### Finding the strain along [0001] under uniaxial stress at which LiMg2 (P6_3/mmc) reaches a given uniaxial stress

The task is to determine at which strain along [0001] under uniaxial stress the uniaxial stress of LiMg2 (P6_3/mmc) comes to 1.3 GPa within 0.1 GPa. Each run is a PBE calculation in GPAW 26.7.0. In this exercise the calculations can be carried out only at the settings -2, -1, +1 and +2 %, so the answer must be chosen from among these values.

A first calculation at -1 % yields -0.6 GPa. So far the value is too low. Since more stretching needs more tensile stress, the next setting should lie on the side that corrects this, and we therefore try +1 %, which gives 0.6 GPa. A straight line through the last two runs reaches the target at about +2.2 %. The nearest available setting is +2 %, and it gives 1.3 GPa. The result lies within the tolerance, and the search for 1.3 GPa is complete after three runs.